### Screening zinc-doped crystals by maximum gap near the Fermi level

We search 10 zinc-doped crystals for one with a maximum gap near the Fermi level of 1.148 eV, within 0.100 eV. One candidate at a time is calculated with PBE in VASP. Earlier calculations give the distance to the site's neighbours of each candidate, as listed below.

```
candidate	crystal structure	defect	mean distance to neighbours (Å)
YGa6InN8	P-42m	Zn-doped, cell of 32 atoms	2.07
ScAlGa2N4	P3m1	Zn-doped, cell of 32 atoms	2.07
AlInP2	R3m	Zn-doped, cell of 28 atoms	2.38
Al2AsP	P3m1	Zn-doped, cell of 36 atoms	2.44
Tl2PdCl4	P4/mmm	Zn-doped, cell of 28 atoms	2.88
YAlO3	R-3c	Zn-doped, cell of 40 atoms	2.04
InOF	Fddd	Zn-doped, cell of 24 atoms	2.11
Al5As4P	R3m	Zn-doped, cell of 30 atoms	2.47
AlIn2AsP2	P3m1	Zn-doped, +1.5% biaxial strain in the (0001) plane, cell of 24 atoms	2.50
ZrCdB2O6	R-3	Zn-doped, cell of 40 atoms	1.92
```

Among zinc-doped crystals, a larger distance to the site's neighbours mostly goes with a smaller maximum gap near the Fermi level, as earlier results show. We use this to choose among the candidates. The first calculation is for Zn-doped ZrCdB2O6 and gives 3.536 eV. The value exceeds the target, so a crystal with a larger distance to the site's neighbours comes next. For Zn-doped Al2AsP, with 2.44 Å, the result is 1.615 eV. From the last two results, a straight line points to a distance to the site's neighbours near 2.57 Å. Zn-doped AlIn2AsP2 is nearest among those left, with 2.50 Å, and gives 0.548 eV. Linear estimate from the last two results: distance to the site's neighbours about 2.47 Å. The nearest remaining candidate, Zn-doped Al5As4P at 2.47 Å, gives 1.185 eV. The value is within the tolerance. This crystal is therefore the one sought, and the search ends after four runs.